We look for the biaxial strain in the (0001) plane at which Si2Ge3 (R3m) has a minimum direct gap of 0.598 eV, within 0.010 eV, and run PBE calculations in VASP to find it. The data set contains runs at -2.4, -1.6, -0.8 and 0 % only.

At -0.8 %, the first calculation yields 0.532 eV.

The value lies below the target. A single run cannot tell the direction, so we try -2.4 % next and obtain 0.650 eV.

The last two runs, joined by a straight line, point to about -1.69 %. The closest available setting, -1.6 %, gives 0.604 eV.

This value falls within the tolerance of the target, so the search ends here after three runs.